### Screening crystals of space group P6_3mc by density

Among 10 crystals of space group P6_3mc, I looked for one with a density of 4.41 g/cm³, within 0.20 g/cm³, calculating one at a time with PBEsol in Quantum ESPRESSO.

The mean atomic mass was already known for every candidate, as listed below.

| candidate | mean atomic mass (u) |
|---|---|
| CaGe2 | 62 |
| LiAlPBr | 36 |
| HgCdSe2 | 118 |
| Zn3SeS2 | 57 |
| TaSiC2 | 58 |
| GaInN2 | 53 |
| CsSnP | 94 |
| TiGeO4 | 31 |
| LaAuGe | 136 |
| AlB3N4 | 14 |

To choose, I relied on what earlier results show for crystals of space group P6_3mc: where the mean atomic mass is higher, the density is mostly higher too.

AlB3N4 came first and gave 3.44 g/cm³. Too low, so I picked TiGeO4, whose mean atomic mass of 31 u is higher. Its result was 2.25 g/cm³. With TiGeO4, the value went the wrong way despite the rule of thumb. The mean atomic mass evidently isn't the whole story. With the result too low, CaGe2 came next because of its higher mean atomic mass (62 u). It gave 4.47 g/cm³. Since this is within the tolerance, this crystal is the answer, found after three runs.